I wanted to know at which biaxial strain in the (0001) plane the maximum zone-centre phonon frequency without LO shift of NiB (NiAs type) reaches 1233 cm⁻¹, within 6 cm⁻¹. I answered this with calculations using PET-OMat-S in UPET. Only the settings 0, +1, +2 and +3 % are open to calculation here.

My first run was at 0 %, and the result is 1106 cm⁻¹. At the extreme setting used first, the result was too low. I therefore turned to the remaining side and ran +1 %, which gives 1143 cm⁻¹. The linear estimate from the last two runs is about +3.4 %. I used +3 %, the nearest setting available, and it gives 1229 cm⁻¹. I accepted this value, since it lies within the tolerance, and made no further runs.

For reference, I give every run in the table below, in the order of calculation.

```
strain (%)  max. phonon at Γ, no LO shift (cm⁻¹)
0                                           1106
1                                           1143
3                                           1229
```